Search among crystals that contain arsenic for a given minimum direct gap

Question: which of 14 crystals that contain arsenic has a minimum direct gap of 2.1 eV, within 0.1 eV? The minimum direct gap is calculated with HSE06@PBE in GPAW, one candidate at a time. Lattice parameters and atomic positions come from an earlier relaxation with PBEsol. Each candidate is listed with its mean atomic mass, which is already known.

```
candidate     structure  mean atomic mass (u)
LiHgAs3O6            R3                  48.0
Al2GaInSbAs3       Amm2                  73.1
Ga6AsP5            P3m1                  54.0
CdSiAs2           I-42d                  72.6
AlInAsP              Cc                  61.9
Ga4SbAsP2            Cm                  67.2
Ga4Sb2AsP            Cm                  78.5
BaInAs             P3m1                 109.0
Al3Ga4As7            P1                  63.2
Al2BAsN4             Cm                  24.5
AlBAsN           Pmc2_1                  31.7
NbAsO4           Pna2_1                  38.6
LiAsO3             R-3c                  26.0
Mg3AsN             Pnma                  32.4
```

For crystals that contain arsenic, earlier results indicate that the minimum direct gap is mostly smaller when the mean atomic mass is higher. This is used to select candidates.

LiAsO3 is taken first. Result: 4.3 eV. Too high. Moving to a higher mean atomic mass, Ga4SbAsP2 (67.2 u) is calculated next and gives 1.0 eV. The straight line through the two latest results reaches the target near a mean atomic mass of 53.5 u. The nearest candidate left is Ga6AsP5, at 54.0 u, which gives 2.1 eV. This meets the target within the tolerance, and the search among the crystals ends here.